## Searching crystals that contain sulfur for one with the wanted Fermi velocity

To find which of 9 crystals that contain sulfur has a Fermi velocity within 0.300 ×10⁵ m/s of 2.535 ×10⁵ m/s, I calculated the candidates in turn with PBE, using Elk 10.4.9. The atomic positions and cells were taken from a prior PBEsol relaxation. The table below gives the mean atomic mass of each candidate, known before the search.

```json
[
  {"candidate": "HgGeTeS", "structure": "P4/mmm", "mean atomic mass (u)": 108.22},
  {"candidate": "AuS", "structure": "rock salt", "mean atomic mass (u)": 114.52},
  {"candidate": "TiS", "structure": "wurtzite", "mean atomic mass (u)": 39.96},
  {"candidate": "GaCuS2", "structure": "P4/mmm", "mean atomic mass (u)": 49.35},
  {"candidate": "TiS", "structure": "WC type", "mean atomic mass (u)": 39.96},
  {"candidate": "MnS", "structure": "NiAs type", "mean atomic mass (u)": 43.50},
  {"candidate": "LuS", "structure": "rock salt", "mean atomic mass (u)": 103.52},
  {"candidate": "TaInS2", "structure": "P-6m2", "mean atomic mass (u)": 89.97},
  {"candidate": "HgPbTeS", "structure": "P4/mmm", "mean atomic mass (u)": 141.86}
]
```

For crystals that contain sulfur, previous results suggest that a higher mean atomic mass tends to mean a higher Fermi velocity, and I picked candidates accordingly.

1. I started with TaInS2, whose Fermi velocity came out at 5.076 ×10⁵ m/s.
2. That was too high. I tried GaCuS2 next, with a mean atomic mass of 49.35 u, which is lower, and found 7.019 ×10⁵ m/s.
3. GaCuS2 moved the result away from the target despite its mean atomic mass, which shows that mean atomic mass isn't the whole story. The search went on from there. Since the result is too high, TiS (WC type) is taken next, with its lower mean atomic mass of 39.96 u. It gives 2.528 ×10⁵ m/s.

That makes this the crystal I was after, matching 2.535 ×10⁵ m/s closely enough.